Using LDA in VASP, the strain along [001] under uniaxial stress was adjusted from run to run to bring the volume per atom of Hf2GeN4 (I-42d) to 12.348 Å³, within 0.010 Å³. The available settings are limited to -2.4, -1.2, 0, +1.2 and +2.4 %.

Run 1 is at 0 % and gives 12.282 Å³. The value so far is too low. Since stretching a crystal usually gives it more volume, the next run used +2.4 %, which gave 12.425 Å³. From a linear estimate the target should lie at roughly +1.1 %. The run is made at +1.2 %, the closest available setting, and returns 12.353 Å³. The result falls within the tolerance, which completes the search.